**The biaxial strain in the (100) plane that gives SnO2 (rutile) a chosen minimum direct gap**

This entry records a search for the biaxial strain in the (100) plane at which SnO2 (rutile) attains a minimum direct gap of 1.25 eV to within 0.03 eV, using PBEsol in the unnamed code. Calculations for this entry are available only at -3.6, -2.4, -1.2 and 0 %.

A first calculation at 0 % returns 0.92 eV. The opening run sat at the end of the available range and fell short of the target. Only one direction is left to try, so −2.4 % follows, with a result of 1.27 eV. This result lies within the tolerance, and the search ends.